MACE-MPA-0 calculations in MACE, one candidate at a time, are used to find which of 15 crystals of space group R-3m that contain tin reaches a bulk modulus of 146.3 GPa within 5.0 GPa. Previously calculated mean nearest-neighbour distances of the candidates are given below.

```
candidate   mean nearest-neighbour distance (Å)
TiSn3S8                                   2.517
Mg6SnO7                                   2.149
Sn2SO3                                    2.209
Mg4SnO5                                   2.169
ZrSnH4                                    2.083
Sn2Se3S                                   2.691
Mg3ZnSn2O8                                2.026
Co3Cu3Sn2                                 2.543
CdSnAs2                                   2.849
MgZn3Sn2O8                                2.033
Ba2TaSnO6                                 2.223
BaSnTe2                                   3.327
Sn7Se5S2                                  2.985
HfSn3Se4S4                                2.641
NbSn3S8                                   2.546
```

Among crystals of space group R-3m that contain tin, a larger mean nearest-neighbour distance has mostly gone with a lower bulk modulus in earlier results, and this guides the search.

We start with ZrSnH4, whose bulk modulus comes out as 95.7 GPa. This is too low, so a crystal with a smaller mean nearest-neighbour distance follows: Mg3ZnSn2O8 (2.026 Å), giving 149.6 GPa. This crystal fulfils the requirement, and the search is complete after two runs.